**Target electron affinity within a group of sheets that contain selenium**

This entry searches 9 sheets that contain selenium for one with an electron affinity of 3.96 eV, within 0.04 eV. Candidates are calculated one by one with LDA in PySCF. Geometries were not relaxed here. They were taken from a relaxation with rev-vdW-DF2. Band gap for each candidate, from earlier calculations:

| candidate | form | band gap (eV) |
|---|---|---|
| PtSn3Se8 | single layer | 0.89 |
| Sn4TeSe2S | 2 layers | 0.39 |
| PbSe | 2 layers | 0.96 |
| PtSnSe2S2 | 2 layers | 0.74 |
| GeSe | 4 layers | 0.78 |
| MoSe2 | parallel, Se over Se | 1.42 |
| SnSe | single layer | 0.88 |
| WSe2 | turned 180°, Se over a hollow | 1.46 |
| PdPtSe2S2 | 2 layers | 0.82 |

For sheets that contain selenium, earlier results indicate that the electron affinity is mostly smaller where the band gap is larger. The search uses this to decide which candidate to try.

WSe2 is calculated first. It gives 3.64 eV. The result is below the target. MoSe2 has a smaller band gap (1.42 eV) and is tried next. It gives 3.97 eV. This is the crystal searched for. The search ends.